The search looks among 14 films that contain tellurium for one with an ionisation energy of 5.00 eV ± 0.05 eV. Candidates are calculated one by one with PBE in SIESTA. For each candidate, the band gap is known from earlier calculations:

\begin{tabular}{lrrr}
\hline
candidate & crystal structure & film & band gap (eV) \\
\hline
MgSnTeC(11-20) & – & 8 Å, Te at the surface & 0.303 \\
Ge2BiSbTe5(010) & Cm & 12.3 Å & 0.679 \\
Ge2TeS(010) & Cm & 4.0 Å & 1.041 \\
BiSb3Te4Se2(010) & Cm & 4.2 Å & 1.485 \\
Pb3TeSeS(010) & Imm2 & 6.3 Å & 1.343 \\
Sc2GeTe4(100) & I-4m2 & 8.9 Å & 0.575 \\
MgZnTe2(11-20) & P3m1 & 11.2 Å & 2.291 \\
Hg2TeSe(11-20) & P3m1 & 6.9 Å & 1.408 \\
Ag2Te(010) & P2\_1/c & 4.5 Å & 0.545 \\
Mg2Sn2TeSeC2(11-20) & – & 8 Å, Se at the surface & 0.157 \\
Cd6TeSe2S3(10-10) & P31m & 19.5 Å & 1.135 \\
ScCuTe2(11-20) & P3m1 & 4.2 Å & 1.120 \\
AlCuTe2(110) & I-42d & 4.3 Å & 1.898 \\
MgTe(10-10) & P6\_422 & 14.2 Å & 1.610 \\
\hline
\end{tabular}

Earlier results show a trend for films that contain tellurium. Those whose band gap is larger mostly have a higher ionisation energy, and this guides the selection.

The search begins with Cd6TeSe2S3(10-10), which gives 5.48 eV. The result exceeds the target. Moving to a smaller band gap, we take Ag2Te(010) (0.545 eV), which gives 4.27 eV. Joining the last two results by a straight line gives a band gap of roughly 0.901 eV. Among those left, Ge2TeS(010) is nearest at 1.041 eV. It yields 4.93 eV. The last two results, on a straight line, place the target near a band gap of 1.094 eV. We take ScCuTe2(11-20), the closest of the rest at 1.120 eV, and obtain 5.03 eV. With this result the crystal in question is found, after four runs.